Using PBE in GPAW, we look for the biaxial strain in the (0001) plane that brings the density of InN (wurtzite) to 6.559 g/cm³, within 0.030 g/cm³. The answer has to come from a fixed set of settings, because runs are possible only at -3, -1.5, 0, +1.5 and +3 %.

We begin at 0 %, which gives 6.699 g/cm³.

So far the result is too high. We know that stretching a crystal usually lowers its density. This points us to +1.5 %, and the run there gives 6.576 g/cm³. We are now within the tolerance, so no further run is needed. The search takes two runs in total.